# Selecting from crystals of space group Cmm2 by transverse speed of sound

We look for a crystal among 10 crystals of space group Cmm2 whose transverse speed of sound is 3.542 km/s, to within 0.040 km/s. Each candidate is calculated in turn with SevenNet-l3i5, using SevenNet 0.13.0.

The following table lists the volume per atom of each candidate, taken from earlier calculations.

```
candidate,volume per atom (Å³)
SiGePb2O8,11.609
Ba3Ti2SnO9,13.845
Mg2BiSb3O12,12.065
MnFe2NiB2,9.096
Hf2SiGeO8,10.724
SiGeSn2O8,10.650
Hf2TiNbO8,12.163
HfTiTa2O8,12.015
MnFe2CoB2,8.899
SrZrAg2Te4,33.363
```

Earlier results for crystals of space group Cmm2 show that those with a larger volume per atom mostly have a lower transverse speed of sound. This guides the choice of the next candidate.

We start with SrZrAg2Te4, which gives 1.352 km/s. That is below the target, so we choose Hf2TiNbO8, whose volume per atom of 12.163 Å³ is smaller. It gives 3.400 km/s. Following a straight line through the last two results, the target should lie near a volume per atom of 10.693 Å³. The closest remaining candidate, Hf2SiGeO8 at 10.724 Å³, gives 3.921 km/s. Since the value is too high, the next candidate is Mg2BiSb3O12, with a larger volume per atom of 12.065 Å³. Its result is 3.538 km/s. The search is complete after four runs, with this crystal as the result.